Among 8 crystals that contain gallium, the task is to identify a crystal whose band gap equals 3.053 eV within 0.100 eV. Each candidate in turn is calculated with r2SCAN0 in VASP 6.6.1. The crystal structures were not relaxed with the method used for the properties but, in a preceding step, with r2SCAN. The known values of the mean atomic mass for the candidates are collected in the following table.

```json
[
  {"candidate": "Ga2CuAgTe3Se", "structure": "Pc", "mean atomic mass (u)": 96.58},
  {"candidate": "AlGa7C6", "structure": "Pm", "mean atomic mass (u)": 41.94},
  {"candidate": "GaIn4P5", "structure": "I-4", "mean atomic mass (u)": 68.39},
  {"candidate": "Al2GaInP4", "structure": "P-4m2", "mean atomic mass (u)": 45.30},
  {"candidate": "AlGa2N3", "structure": "Imm2", "mean atomic mass (u)": 34.74},
  {"candidate": "GaCuHg2S4", "structure": "Ama2", "mean atomic mass (u)": 82.84},
  {"candidate": "Ga6Sb2AsP3", "structure": "P3m1", "mean atomic mass (u)": 69.14},
  {"candidate": "VGaO4", "structure": "P2/c", "mean atomic mass (u)": 30.78}
]
```

Among crystals that contain gallium, earlier results show that those with a higher mean atomic mass mostly have a smaller band gap. This trend guided the choice of candidates.

1. For Ga2CuAgTe3Se, the first candidate, the band gap is 1.188 eV.
2. This is too low, so a crystal with a lower mean atomic mass is tried next: GaIn4P5, whose mean atomic mass is 68.39 u. It gives 2.502 eV.
3. As this is below the target, the next candidate is Al2GaInP4, whose mean atomic mass of 45.30 u is lower. Its calculation yields 3.104 eV.

This crystal is therefore the one that was sought, found after three runs.